**Screening crystals of three elements for a chosen mean nearest-neighbour distance**

Target: a mean nearest-neighbour distance of 2.30 Å (tolerance 0.04 Å) among 14 crystals of three elements. I run PET-OMat-S in UPET 0.3.1 on one candidate after another. The mean atomic mass is already known for every candidate:

| candidate | structure | mean atomic mass (u) |
|---|---|---|
| HfNb3O8 | C2/m | 48.77 |
| CdSnAs2 | P-4m2 | 95.24 |
| ZrCr3B2 | P6/mmm | 44.81 |
| TaVO5 | Pmc2_1 | 44.56 |
| Mn2WB4 | Immm | 48.14 |
| In4AsP3 | Cm | 78.39 |
| HfCrN2 | P3m1 | 64.62 |
| Cr2Fe2C | P4/mmm | 45.54 |
| Ag3PO4 | C2/c | 52.32 |
| FeNiB2 | Imma | 34.04 |
| LiNdHg2 | Heusler | 138.09 |
| K2CdCl4 | I4/mmm | 47.49 |
| Ba2HfO4 | I4/mmm | 73.88 |
| Fe2PdPt | Pmm2 | 103.30 |

For crystals of three elements, earlier results suggest that the mean nearest-neighbour distance is mostly larger where the mean atomic mass is higher. I pick candidates on that basis. The first crystal I calculate is HfNb3O8, with a mean nearest-neighbour distance of 2.07 Å. Below target, so I go to HfCrN2, with a higher mean atomic mass of 64.62 u, and get 2.01 Å. The result for HfCrN2 moved away from the target, against the rule of thumb, so mean atomic mass is not all that counts. I carry on. Since the value is too low, I pick CdSnAs2, whose mean atomic mass is higher at 95.24 u. Result: 2.67 Å. Drawing a straight line through the last two points, I expect the target near a mean atomic mass of 78.07 u. I take In4AsP3 (78.39 u) and get 2.59 Å. That is above the target. I move to a lower mean atomic mass and take Ba2HfO4 (73.88 u), which gives 2.27 Å. That is the one. I stop here.